### Searching among crystals of two elements for a chosen Debye temperature

Among 10 crystals of two elements, is there one whose Debye temperature comes to 548.93 K, within 30.00 K? The Debye temperature of each candidate is worked out in turn, using MS2 in VASP.

What we do know beforehand is the mean atomic mass of every candidate, as follows.

\begin{tabular}{lr}
\hline
candidate & mean atomic mass (u) \\
\hline
PbS (rock salt) & 120 \\
InAs (zinc blende) & 95 \\
GaAs (zinc blende) & 72 \\
TaN (rock salt) & 97 \\
PbSe (rock salt) & 143 \\
AlNi (CsCl type) & 43 \\
GaN (wurtzite) & 42 \\
TiN (rock salt) & 31 \\
ScN (rock salt) & 29 \\
HfC (rock salt) & 95 \\
\hline
\end{tabular}

The choice is guided by what earlier results show for crystals of two elements: those with a higher mean atomic mass mostly have a lower Debye temperature.

First up is InAs: its Debye temperature comes out at 221.63 K. Too low, so we turn to a lower mean atomic mass, choosing AlNi (43 u), which gives 537.51 K. That settles it: this is the crystal that meets the target of 548.93 K.